This section seeks the biaxial strain in the (0001) plane for which ScNbSe4 (P-6m2) attains a volume per atom of 21.50 Å³, allowing a deviation of 0.05 Å³. The volume per atom is calculated with PBE+D3(BJ) using GPAW. Runs were possible at -2.4, -1.2, 0, +1.2 and +2.4 % only, and the discussion below is confined to these settings.

A first run is made at +2.4 %, yielding 22.55 Å³. At +1.2 %, the calculation gives 22.44 Å³. This setting was selected because the preceding value was too high and because stretching a crystal usually gives it more volume. Although the change went the right way, it fell short of the target, so the setting is advanced to 0 %. The result there is 22.10 Å³. Linear estimation from the two latest runs suggests a setting of about -2.1 %. The nearest available choice, -2.4 %, is calculated next and yields 21.48 Å³. As this value is within the tolerance of the target, the search is concluded, having required four runs in total.